### Locating the biaxial strain in the (001) plane at which Mn2Fe3Ni7 (Fmmm) attains a target density

This search seeks the biaxial strain in the (001) plane for which Mn2Fe3Ni7 (Fmmm) has a density of 8.229 g/cm³, with a tolerance of 0.010 g/cm³. Each run is a MACE-MPA-0 calculation performed in MACE. Within this study, a crystal can be evaluated at -1, -0.5, 0, +0.5 and +1 % only.

Starting at 0 %, one obtains 8.348 g/cm³. So far the value is too high. It is known that stretching a crystal usually lowers its density. The search therefore moves to +1 %, and the result is 8.233 g/cm³. This is within the tolerance around the target, and no further runs are needed. The search required two runs in total.